## A search for band gap among crystals that contain zinc

Among 10 crystals that contain zinc, which one reaches a band gap of 2.60 eV, within 0.10 eV? Calculations with PBE in SIESTA go through them one at a time. The structures used here had been relaxed beforehand with a different method, PBEsol.

Each candidate's mean atomic mass is already available. Here they are.

\begin{tabular}{lr}
\hline
candidate & mean atomic mass (u) \\
\hline
MgZnIn4O8 (F-43m) & 48.4 \\
ZnCd5O6 (P-3m1) & 60.3 \\
TiZn (CsCl type) & 56.6 \\
MgZnSiO4 (Imma) & 26.0 \\
Nb4Zn3Al6Si3 (Pmm2) & 50.9 \\
ZnCoO2 (Cm) & 39.1 \\
LuMgZn3In3 (P-4m2) & 92.5 \\
ScZnGaO4 (R3m) & 34.9 \\
ZnCdSi2O6 (R3) & 33.0 \\
Zn2Cd2Te3S (Pm) & 96.3 \\
\hline
\end{tabular}

For crystals that contain zinc, earlier data suggest the mean atomic mass and the band gap mostly move in opposite directions: a higher mean atomic mass usually means a smaller band gap. This steers the search.

For the first candidate, LuMgZn3In3, the calculated band gap is 0.00 eV. The result is below the target. Moving to a lower mean atomic mass, we try MgZnIn4O8 (48.4 u), which gives 1.71 eV. Since the value falls short, we turn to ZnCdSi2O6, with a lower mean atomic mass of 33.0 u. The result is 3.06 eV. By a straight line through the two latest points, the target corresponds to a mean atomic mass of about 38.2 u. We pick ZnCoO2, at 39.1 u, and get 0.00 eV. A linear estimate from the last two results points to a mean atomic mass of about 33.9 u. The closest remaining candidate is ScZnGaO4 (34.9 u), which gives 2.55 eV. This crystal meets the target, so the search is done.